Finding a target band gap among crystals of four elements

The goal is to find, among 9 crystals of four elements, one with a band gap of 1.21 eV ± 0.09 eV. Each candidate is calculated with PBEsol in CP2K. Before these calculations, all structures had been relaxed with r2SCAN.

The candidates and their known mean atomic masses are listed here.

```
candidate    structure  mean atomic mass (u)
SrHfAl2O6       P4/mmm                 41.61
Ba2NiWO6         Fm-3m                 61.32
TaNb3As2N2          Cm                 79.69
YSc2In2N5         Imm2                 47.85
Sr2NiTeO6         I4/m                 45.75
TaAl2W3Mo2          C2                122.29
LaGeNO2     I2_12_12_1                 51.51
Al2GaAs2P         P3m1                 50.75
ZrHfTi2O8           Pm                 41.12
```

The choice of candidate follows a trend seen in earlier results for crystals of four elements: a higher mean atomic mass mostly comes with a smaller band gap.

The search begins with TaNb3As2N2, whose band gap is 0.00 eV. The value falls short. Al2GaAs2P, with a lower mean atomic mass of 50.75 u, is tried next and gives 1.20 eV. With this result, the sought crystal is found and the search is complete.